### Finding the share of Si replaced by Ge at which Ti3NiSi4 (Pm) attains a target lattice parameter c

To find the share of Si replaced by Ge that gives Ti3NiSi4 (Pm) a lattice parameter c of 5.90 Å within 0.01 Å, I ran a series of PBEsol calculations with the unnamed code. I could run the calculations only at the following settings: 0, 6.25, 12.5 and 25 %.

My first calculation was made at 6.25 % and gave 5.82 Å. The value was too low. Since one run alone does not indicate the direction, a second run followed at 12.5 %, giving 5.79 Å. The last step went the wrong way, so I moved to 0 %, on the other side, which gave 5.90 Å. I reached the target after three runs: 0 % gives 5.90 Å.